Goal: find which of 9 crystals of space group P-6m2 has a shear modulus of 64 GPa, within 5 GPa. We calculate the shear modulus one candidate at a time with PET-MAD-S 1.6 in UPET. The table below gives the mean nearest-neighbour distance of each candidate, taken from earlier calculations.

| candidate | mean nearest-neighbour distance (Å) |
|---|---|
| Ba2Cu2CS | 2.51 |
| HfNb2WN4 | 2.18 |
| Zr4HgGeC2 | 2.48 |
| K4PCl | 3.19 |
| Rb3BrCl2 | 3.33 |
| Ba2Ag2SeC | 2.75 |
| RhRu3 | 2.64 |
| NaSr2AsI2 | 3.19 |
| NbVRuC | 2.23 |

In earlier results for crystals of space group P-6m2, those with a larger mean nearest-neighbour distance mostly showed a lower shear modulus. So we lean on the mean nearest-neighbour distance when choosing.

Run 1 is K4PCl, and the shear modulus comes out as 7 GPa. Below target. Next is Ba2Ag2SeC, with a smaller mean nearest-neighbour distance (2.75 Å). Result: 10 GPa. Too low, so we chose Zr4HgGeC2, with a smaller mean nearest-neighbour distance of 2.48 Å. It gives 66 GPa. So this crystal is the one the search was after. Done after three runs.